## Looking for a target density among crystals that contain bromine

Take 14 crystals that contain bromine. We're looking for a density of 4.0 g/cm³, to within 0.1 g/cm³. We compute one candidate at a time, with r2SCAN+D3(BJ) in GPAW 26.7.0. Here's the mean atomic mass of each candidate. That part is known already.

```
candidate	mean atomic mass (u)
K2SnI4BrCl (I4mm)	91
SnAsBr (P3m1)	91
Be2IBr3 (Cm)	64
PBr3 (P6_3)	68
Cd2AsBr (R3m)	95
SiBr3 (C2/m)	67
LiCuBr2 (P-4m2)	58
ZnBr2 (R-3m)	75
Be4I5Br3 (P1)	76
AuBr (P4_2/ncm)	138
HBr (rock salt)	40
CsPbIBr2 (P4/mmm)	125
AgBr (rock salt)	94
Zn2PBr (P3m1)	60
```

In crystals that contain bromine, earlier results link the two. A higher mean atomic mass mostly means a higher density. We let that steer the choice.

The first run is SiBr3, and it gives 3.3 g/cm³.

Too low. So next we want a higher mean atomic mass. That's Be4I5Br3, at 76 u. It gives 3.9 g/cm³.

That is close enough to 4.0 g/cm³. We are done after two runs.